### Search over biaxial strain in the (0001) plane for a target in-plane stress in BiSbTeSe2 (R3m)

Using VASP with PBE+D3(BJ), we look for the biaxial strain in the (0001) plane at which the in-plane stress of BiSbTeSe2 (R3m) comes to -1.270 GPa, to within 0.100 GPa. At settings other than -1.5, -0.75, +0.75 and +1.5 %, no runs can be done.

A first calculation at +0.75 % returns 0.568 GPa.

The value so far is too high. Since more stretching needs more tensile stress, the next run moves to -1.5 %, which gives -1.227 GPa.

This falls within the tolerance, so the search for -1.270 GPa ends with two runs.